Here the aim was a formation energy of -0.41 eV/atom, within 0.05 eV/atom, among 12 crystals that contain hafnium. Each candidate was calculated in turn at the PBEsol level in GPAW.

Known values of the mean atomic mass for all candidates are given in the following table.

```
candidate             mean atomic mass (u)
Hf3Ti3Al2Ni (Amm2)                    88.0
HfWMoC3 (P3m1)                        82.4
ZrHfAlFe (F-43m)                      88.1
ZrHfVSe6 (P3m1)                       88.3
HfAl3 (Cu3Au type)                    64.9
ZrHfSi2S2 (Imma)                      65.0
ScHfCo4 (F-43m)                       76.5
Hf3Nb2Al3 (P6_3/mcm)                 100.3
Zr3Hf (P-6m2)                        113.0
ZrHf3S8 (P-42m)                       73.6
HfTiNb2Si8 (P2)                       53.1
SrHfAl2O6 (P4/mmm)                    41.6
```

Earlier results for crystals that contain hafnium show that those with a higher mean atomic mass mostly have a higher formation energy, and this trend guided the choice of candidates. We began with HfTiNb2Si8, whose formation energy comes out as -0.63 eV/atom. The result falls short of the target. Moving to a higher mean atomic mass, we calculated HfAl3 (64.9 u) and obtained -0.38 eV/atom. Accordingly, this is the crystal being sought, found after two runs.